We ask at which biaxial strain in the (100) plane the density of LaYNb2O8 (P2) reaches 5.801 g/cm³ within 0.010 g/cm³, and answer this with r2SCAN calculations in VASP. We compute this quantity only at -0.75, 0, +0.75 and +1.5 %.

The search begins at 0 %, which yields 5.767 g/cm³. With the current value too low, we turn to -0.75 %, because stretching a crystal usually lowers its density. This run yields 5.821 g/cm³. The search ends without a match. Setting -0.75 % gives the closest result, 5.821 g/cm³, while the target of 5.801 g/cm³ falls between the values for -0.75 % and 0 %. Interpolating linearly, we estimate that the target corresponds to about -0.47 %.